## Adjusting thickness of a film with (100) faces to reach a target mean nearest-neighbour distance in Si2CN4 (Aea2)

This search finds the thickness of a film with (100) faces that brings the mean nearest-neighbour distance of Si2CN4 (Aea2) to 1.479 Å, with a tolerance of 0.001 Å. All runs were done with PET-MAD-S 1.6+D3(BJ) in UPET. For this question, the choice is limited to 5.5, 8.3, 11.1 and 13.8 Å, since those are the only settings at which runs are possible.

At 8.3 Å, the result is 1.469 Å. Too low. One run is not enough to know which way to go, so the next run is at 11.1 Å. It gives 1.474 Å. Since the last step moved toward the target without reaching it, we go further, to 13.8 Å, and obtain 1.479 Å. That meets the target within the tolerance, which ends the search after three runs.